This study searches 10 crystals of space group I4/mmm that contain fluorine for a band gap of 6.1 eV within 0.2 eV. Each candidate is evaluated in turn with PBEsol as implemented in CP2K. For each candidate, the volume per atom is already available from earlier calculations and is reported below.

\begin{tabular}{lr}
\hline
candidate & volume per atom (Å³) \\
\hline
Li3Cl2F & 14.204 \\
Sr2Ti2As2OF2 & 17.560 \\
Ag3Cl2F & 18.527 \\
Sr2Ti2Bi2OF2 & 20.408 \\
SrCa2F6 & 14.290 \\
Rb2MgF4 & 16.586 \\
Sr2Ti2P2OF2 & 16.821 \\
Sr2Ti2Sb2OF2 & 19.556 \\
Rb2ZnF4 & 16.955 \\
Cd2PbF6 & 14.575 \\
\hline
\end{tabular}

In the case of crystals of space group I4/mmm that contain fluorine, earlier work shows that a larger volume per atom is largely associated with a smaller band gap, and the search is steered accordingly. We begin with Sr2Ti2Bi2OF2, for which the band gap is 0.0 eV. With the value too low, a smaller volume per atom is sought, and Rb2MgF4 (16.586 Å³) is selected. It returns 6.2 eV. The result agrees with 6.1 eV within the tolerance, so this crystal is the one sought.